Crystals of space group I-4 that contain sulfur with a target formation energy: a computational search

A crystal with a formation energy of -0.8360 eV/atom within 0.0300 eV/atom is sought among 13 crystals of space group I-4 that contain sulfur. The calculations, performed one candidate at a time, employ LDA in VASP.

The table below lists the previously known mean atomic mass of each candidate.

```
candidate,mean atomic mass (u)
YInAg2S4,68
ZnAlGaS4,41
Al2CdS4,42
BiPS4,61
ZnAlBS4,33
TiSnS4,49
ZnAlBiS4,61
ZnCu2PbS4,66
InPS4,46
ZnAlInS4,48
Ga2CdS4,54
Sc2CdS4,47
AgAuHgSiS4,83
```

Among crystals of space group I-4 that contain sulfur, previous calculations indicate that a higher mean atomic mass generally accompanies a higher formation energy, and the selection is made accordingly. The search starts with Sc2CdS4, which gives -1.3878 eV/atom. With the result too low, YInAg2S4 is selected for its higher mean atomic mass (68 u). Its calculated value is -0.8520 eV/atom. This identifies the crystal sought, and no further candidates need to be examined.